Here we ask which of 17 crystals that contain bismuth comes within 0.1 mₑ of an effective hole mass of 0.9 mₑ. Calculations with PBE in VASP are run for one candidate after another.

The table below gives the band gap for each candidate, taken from earlier calculations.

| candidate | band gap (eV) |
|---|---|
| Rb2PdBiAs (Amm2) | 0.4 |
| La2AlBiO6 (P-6m2) | 2.4 |
| K6BiSbS8 (Cm) | 1.3 |
| Al5Bi2Sb3 (R3m) | 0.3 |
| In3BiO6 (R3) | 1.7 |
| Na2BiSbSe4 (Imma) | 1.0 |
| Cu3BiS3 (P2_12_12_1) | 0.7 |
| VBi2PO8 (I-4) | 2.3 |
| Y2TaBiO7 (Imma) | 2.2 |
| Bi2SeO2 (I4/mmm) | 0.4 |
| RbTlBi2O4 (C2) | 2.0 |
| ScBiTeO2 (I4mm) | 0.6 |
| Cs2Mg2BiSb (P4mm) | 0.7 |
| AlBiO3 (I4/mcm) | 1.6 |
| Na3BiSbCl9 (P3m1) | 2.5 |
| Ca2Bi2O5 (P2_1/c) | 2.1 |
| NaBiP2Se6 (P2_1) | 1.7 |

Earlier results for crystals that contain bismuth show that those with a larger band gap mostly have a larger effective hole mass as well. We use this to guide the choice among the candidates. Starting with Bi2SeO2, we find an effective hole mass of 0.5 mₑ. Too low. The next candidate should have a larger band gap, so we pick Cs2Mg2BiSb, with 0.7 eV, and get 0.5 mₑ. The value lies below the target, so we turn to Na2BiSbSe4, whose band gap of 1.0 eV is larger. It comes out at 0.9 mₑ. This is the crystal that meets the target, found after three runs.